### Pressure as a means of setting the mean nearest-neighbour distance of Ta2NbC3 (P-3m1)

At what pressure does the mean nearest-neighbour distance of Ta2NbC3 (P-3m1) reach 2.221 Å, within 0.001 Å? We answer this with PBE calculations in GPAW 26.7.0. Runs are limited to 0, 1.5, 3 and 6 GPa, and no intermediate settings are available.

Starting at 0 GPa, we obtain 2.232 Å. So far the value is too high. It is known that pressure usually brings the atoms closer together. The search therefore moves to 1.5 GPa, which gives 2.228 Å. From the last two runs, a linear estimate puts the target at roughly 4.1 GPa. The run at 3 GPa, the nearest available setting, gives 2.225 Å. Drawing a straight line through the two most recent points gives about 5.0 GPa for the target. The closest setting we can use is 6 GPa, and it yields 2.219 Å. None of the available settings gives a result within the tolerance of the target value. The target, 2.221 Å, lies between the results for 3 GPa and 6 GPa, which are adjacent settings. The closest result is 2.219 Å, for 6 GPa, and a straight line between the two results meets the target at about 5.0 GPa.